I wanted to find the biaxial strain in the (0001) plane at which Mn2CoIrGe2 (P-6m2) has a volume per atom of 13.976 Å³ (tolerance 0.020 Å³), so I ran MACE with MACE-MPA-0 at several settings. I can't choose the setting freely. The runs can be done at -1, 0, +1 and +2 % and at no other values.

I started at 0 % and got 13.627 Å³. The value so far was too low. Since stretching a crystal usually gives it more volume, I knew which side to go to, and the next run at +2 % gave 13.963 Å³. That falls within the tolerance, so I did not need further runs. It took two runs in all.